Search over pressure for the mean nearest-neighbour distance of Cu5Ir (R-3m)

For Cu5Ir (R-3m), the pressure giving a mean nearest-neighbour distance of 2.396 Å, within 0.002 Å, was sought. The runs used MACE-MPA-0 in MACE 0.3.16. Runs were available for 0, 1.5, 3 and 6 GPa, and only for these.

Starting at 0 GPa, the calculation returned 2.422 Å. The result up to this point was too high, and pressure usually brings the atoms closer together. The search accordingly moved to 1.5 GPa, where the value was 2.409 Å. From the last two runs, a linear estimate placed the target near 3.0 GPa. Since 3 GPa was the closest available setting, it was used, giving 2.397 Å. Since this met the target within the tolerance, the search was complete after three runs.

The runs described above are listed below in the order in which they were carried out.

| pressure (GPa) | mean nearest-neighbour distance (Å) |
|---|---|
| 0 | 2.422 |
| 1.5 | 2.409 |
| 3 | 2.397 |